## Looking through films that contain tantalum for a crystal with a given density of states near the Fermi level

We search 12 films that contain tantalum for one with a density of states near the Fermi level of 0.34 states/eV per atom to within 0.02 states/eV per atom, running PBE calculations in GPAW 26.7.0 one candidate at a time. Earlier work has given us the mean nearest-neighbour distance for all candidates, shown in the following table.

```
candidate       crystal structure                     film  mean nearest-neighbour distance (Å)
Ta2Nb3C5(001)                   –  11 Å, Ta at the surface                               2.1781
Ta3Si5Ge(001)                   –  13 Å, Si at the surface                               2.5758
TaCu(11-20)               WC type                    5.6 Å                               2.5934
TaNbCN(010)                    Cm                    9.0 Å                               2.1481
Ti2TaSi3(010)                   –  13 Å, Ta at the surface                               2.6343
TaW(010)                     Cmmm                    6.9 Å                               2.7604
TaNb3O8(010)                 Cmmm                    7.0 Å                               1.9491
TaC(001)                rock salt                    9.0 Å                               2.1428
TaSiC2(11-20)                P3m1                    8.0 Å                               1.9190
Ta2AsP(010)                  Imm2                    8.5 Å                               2.5370
ScTaC2(11-20)                R-3m                    4.8 Å                               2.1713
TaWSi2Ge2(100)               C2/m                   12.3 Å                               2.6433
```

For films that contain tantalum, earlier results suggest a simple guide: a larger mean nearest-neighbour distance usually comes with a higher density of states near the Fermi level.

1. For TaWSi2Ge2(100), the first candidate, we obtain 0.56 states/eV per atom.
2. That is too high, so the next candidate should have a smaller mean nearest-neighbour distance: Ta2AsP(010), with 2.5370 Å. It gives 0.67 states/eV per atom.
3. The rule of thumb does not hold for Ta2AsP(010), whose result moved away from the target. Other factors besides the mean nearest-neighbour distance matter, so we carry on. With the result above the target, the next choice is TaC(001), which has a smaller mean nearest-neighbour distance of 2.1428 Å. Its result is 0.33 states/eV per atom.

This is close enough, so the search ends with this crystal after three runs.